The aim is the pressure at which Nb (bcc) has a density of 9.127 g/cm³ (tolerance 0.020 g/cm³). Runs were done with PBEsol in Quantum ESPRESSO. There are no runs outside 0, 2, 4, 6 and 8 GPa, so intermediate settings cannot be checked.

At 6 GPa the result is 9.081 g/cm³.

The last value is too low, and pressure raises the density. The next setting is therefore 8 GPa, with a result of 9.168 g/cm³.

Neither 6 GPa nor 8 GPa gets within the tolerance, although the two are neighbours and their results enclose 9.127 g/cm³. Closest: 8 GPa (9.168 g/cm³). If the value varied linearly between them, the target would be reached at about 7.1 GPa.